**Screening crystals that contain hydrogen for a target band gap**

We want to find, among 14 crystals that contain hydrogen, one whose band gap is 1.33 eV to within 0.10 eV. Each candidate is calculated in turn with WC in SIESTA.

Below is the formation energy of every candidate as obtained in earlier calculations.

| candidate | structure | formation energy (eV/atom) |
|---|---|---|
| LaH2 | fluorite | −0.74 |
| CaMgHN | I-4m2 | −0.85 |
| CaHBr | P6_3/mmc | −1.52 |
| Li4HN | I4_1/a | −0.53 |
| NaWH3O | P-1 | −0.53 |
| FeHS2 | Pnnm | −0.45 |
| LiNb2HO6 | R3 | −2.33 |
| BaPbH6 | R-3m | 0.04 |
| LaH2F | P6/mmm | −1.71 |
| CaGeH6 | R-3 | −0.05 |
| FeHO2 | Pmn2_1 | −1.30 |
| Li4AsH | I4_1/a | −0.56 |
| TaNbH2O6 | R-3 | −2.14 |
| KNaHI | P4mm | −0.90 |

Since earlier results for crystals that contain hydrogen show that those with a higher formation energy mostly have a smaller band gap, we let the formation energy guide which candidate comes next.

1. Starting with KNaHI, the band gap is 3.59 eV.
2. The target lies below this value. The next crystal should have a higher formation energy, and BaPbH6, at 0.04 eV/atom, is chosen. Its result is 0.00 eV.
3. Drawing a straight line through the two latest results suggests a formation energy of roughly −0.31 eV/atom. The closest remaining crystal is FeHS2, at −0.45 eV/atom, which yields 0.00 eV.
4. Below target. The next choice is LaH2, with a lower formation energy of −0.74 eV/atom. Its result is 0.00 eV.
5. Below target. A candidate with a lower formation energy is taken: CaMgHN, formation energy = −0.85 eV/atom, giving 1.30 eV.

This is the crystal we were looking for, so the search ends here, after five runs.